The question is which of 12 crystals of space group P1 has a longitudinal speed of sound of 3.851 km/s, within 0.200 km/s. The longitudinal speed of sound is calculated with PET-OMat-S in UPET 0.3.1, one candidate at a time. For all candidates, the mean atomic mass is known in advance:

| candidate | mean atomic mass (u) |
|---|---|
| Li4SiGeS6 | 26.74 |
| YGa9In2N12 | 46.42 |
| Al8AgAu4Pt3 | 106.05 |
| MgZnGeSnN4 | 42.13 |
| Al3In2BN6 | 33.79 |
| Ag4SiGeS6 | 60.38 |
| Si8GeSn3 | 54.45 |
| CsRbSn4Br5Cl5 | 79.37 |
| Nb2PtIrW2Mo2 | 141.59 |
| SiSn6Pb5 | 148.03 |
| Zn2HgTe3 | 119.02 |
| AlGaIn2SeS5 | 56.56 |

For crystals of space group P1, earlier results show that a higher mean atomic mass mostly goes with a lower longitudinal speed of sound, and this guides the choice.

First, YGa9In2N12 is calculated, giving 6.485 km/s. Since the result lies above the target, the next candidate should have a higher mean atomic mass. The choice is Al8AgAu4Pt3 (106.05 u), giving 3.932 km/s. This crystal matches the target, and the search ends here.